# Crystals of two elements with a specified density

The task is to find, among 16 crystals of two elements, one with a density within 0.300 g/cm³ of 16.595 g/cm³. Each candidate requires a separate PW91 calculation in SIESTA 5.4.2.

For every candidate the mean atomic mass is available in advance:

```
candidate     structure  mean atomic mass (u)
AlP         zinc blende                 28.98
ZrRu3        Cu3Au type                 98.61
Zn13Fe             C2/m                 64.70
TiZn3        Cu3Au type                 61.00
BP             wurtzite                 20.89
PtS            P4_2/mmc                113.57
LaPd5            P6/mmm                111.83
MnZn          CsCl type                 60.16
W3Mo               Immm                161.87
LiS               P-62m                 19.50
CdS         zinc blende                 72.23
Mg2Si      antifluorite                 25.56
InN         zinc blende                 64.41
MgSe           wurtzite                 51.64
SiGe          NiAs type                 50.36
SiC              P6_3mc                 20.05
```

The choice is guided by earlier results for crystals of two elements, in which a higher mean atomic mass was mostly accompanied by a higher density. Calculation begins with PtS, which gives 9.823 g/cm³. Since the value lies below the target, W3Mo is chosen for its higher mean atomic mass of 161.87 u. It yields 16.673 g/cm³. The tolerance is met, and this crystal is the one looked for. The search took two runs.